### Tuning the volume per atom of Cu3AsSe4 (I-42m) by biaxial strain in the (001) plane

At which biaxial strain in the (001) plane does the volume per atom of Cu3AsSe4 (I-42m) come to 22.361 Å³, within 0.020 Å³? We answer this with calculations using PET-OMat-S in UPET. The setup permits runs at -1, 0, +1 and +2 %. No intermediate or further settings enter the calculation.

Starting at 0 %, we find 22.090 Å³.

So far the value is too low. We know that stretching a crystal usually gives it more volume. The next run therefore uses +1 % and returns 22.235 Å³.

A linear estimate from the last two runs places the target near +1.9 %. We run at +2 %, the closest setting available, and obtain 22.370 Å³.

With this result inside the tolerance around the target of 22.361 Å³, the search concludes after three runs.